Using VASP with PBEsol, we search for the biaxial strain in the (001) plane at which the in-plane stress of LiInCd2Se4 (I-42m) equals -0.61 GPa within 0.10 GPa. Calculations can only be run at the following settings: -3, -1.5, +1.5 and +3 %.

The first run, at +3 %, gives 1.00 GPa. The value so far is too high. Since more stretching needs more tensile stress, the next setting should be -1.5 %, which gives -0.58 GPa. That is within the tolerance, so the search finishes after two runs.